Calculations with PBEsol in Quantum ESPRESSO are used to find the biaxial strain in the (11-20) plane at which the minimum direct gap of YScAl2O6 (P-3m1) comes to 4.240 eV, within 0.009 eV. Only the settings -0.8, 0, +0.8 and +1.6 % are available for the runs.

A first run was made at 0 %, giving 4.185 eV. A second run at +1.6 % was needed, because the value was too low and one run alone gives no direction. It yielded 4.057 eV.

A straight line through the last two runs reaches the target at about -0.69 %. The nearest available setting, -0.8 %, was run next and gave 4.235 eV. The result lies within the tolerance of the target, and no further runs are made. In total, three runs were required.